Goal: find the pressure at which PbTiO3 (cubic perovskite) has a lattice parameter a of 3.902 Å within 0.005 Å, using PBE calculations in Quantum ESPRESSO. At settings other than 0, 4, 8, 12 and 16 GPa, no runs can be done.

The search begins at 0 GPa, with a result of 3.967 Å. Next is 4 GPa, chosen because pressure usually shortens the lattice parameters and the value so far is too high. It gives 3.938 Å.

From the last two results, a straight line suggests roughly 9.0 GPa. The nearest choice is 8 GPa, which gives 3.912 Å. Since the last step fell short, the next run goes further, to 12 GPa, and gives 3.888 Å. The search ends without a match. Results for 8 GPa and 12 GPa, which are neighbours among the available settings, lie on either side of 3.902 Å, yet both fall outside the tolerance. The nearer one is 8 GPa, with 3.912 Å. Linear interpolation puts the target at roughly 9.7 GPa.